This section describes a search for the pressure at which the calculated lattice parameter b of FeB4 (Pnnm) equals 5.2405 Å within 0.0020 Å. All runs used PBEsol as implemented in GPAW. Runs are available at 0, 2.5, 5, 7.5 and 10 GPa and at no other settings.

A calculation at 5 GPa gives a value of 5.2573 Å. Because pressure usually shortens the lattice parameters, a result that is too high points towards 7.5 GPa. The calculation at that setting gives 5.2494 Å. A straight line through the last two runs reaches the target at about 10.3 GPa. The nearest available setting is 10 GPa, which gives 5.2416 Å. This meets the target within the tolerance, and the search is therefore complete.